## Finding the shear strain between [110] and [001] that gives BP (zinc blende) the wanted mean nearest-neighbour distance

The question addressed here is at which shear strain between [110] and [001] the mean nearest-neighbour distance of BP (zinc blende) reaches 1.953 Å, within 0.001 Å, and calculations with SevenNet 0.13.0 at the SevenNet-0 level are used to answer it. Calculations are available only at 0, +1.5, +3 and +4.5 %, so the answer has to be drawn from these settings.

Starting at 0 %, one obtains 1.962 Å.

A value that is too high at the very end of the range leaves only the settings on one side to be tried, and the search accordingly moved to +3 %, where the result was 1.953 Å.

This lies within the tolerance, and the search ended there.